# Search over the strain along [001] under uniaxial stress for a target density of states near the Fermi level of CuPt3 (Pmmm)

Calculations with SCAN in VASP are used to find the strain along [001] under uniaxial stress at which CuPt3 (Pmmm) has a density of states near the Fermi level of 1.18 states/eV per atom, to within 0.01 states/eV per atom. Relaxation of the structures had been carried out beforehand with PBE. No settings other than -2.4, -1.2, 0, +1.2 and +2.4 % were considered in the runs.

The first calculation, at 0 %, results in 1.27 states/eV per atom. This is too high, and the direction of the required change is not known from one run, so a second run is made at −1.2 %. It gives 1.23 states/eV per atom. A straight line through the last two runs reaches the target at about −2.7 %. The nearest available setting, −2.4 %, gives 1.19 states/eV per atom. This result lies within the tolerance, so no further runs are made.